Which of 13 crystals that contain magnesium has a formation energy of -1.27 eV/atom, to within 0.10 eV/atom? We calculate the formation energy for one candidate at a time, using PBEsol in VASP 6.6.1.

Before we begin, it helps to look at the volume per atom of each candidate, known from earlier calculations.

```
candidate           volume per atom (Å³)
MgZnCdTe3 (P6_3mc)                31.826
MgCdSn4O6 (P3m1)                  16.793
Mg2VO3 (C2/m)                      9.311
BaMg3O4 (Pm-3m)                   13.427
Mg5HgTeSe4S (Cm)                  27.051
Mg2ZnAs2 (I4/mmm)                 22.858
MgWO4 (I4_1/amd)                  12.687
MgBe3Se2S2 (R3m)                  17.479
Mg5Zn2O7 (C2/m)                    9.452
Mg4Sc (I4/m)                      22.631
MgMn3S4 (P-4m2)                   20.133
LiMg10Pb (P-62m)                  22.646
Mg2GaIn3O8 (R-3m)                 12.232
```

We can use earlier results for crystals that contain magnesium here: those with a larger volume per atom mostly have a higher formation energy, so this guides the choice.

1. We begin with Mg2VO3, which gives a formation energy of -2.44 eV/atom.
2. That falls short of the target, so we choose a candidate with a larger volume per atom, namely MgBe3Se2S2 at 17.479 Å³. The calculation gives -0.93 eV/atom.
3. If we draw a straight line through the last two results, the target falls at a volume per atom of roughly 15.640 Å³. The closest remaining candidate is MgCdSn4O6 (16.793 Å³), which gives -1.22 eV/atom.

This lies within the tolerance, so we have found our crystal after three runs.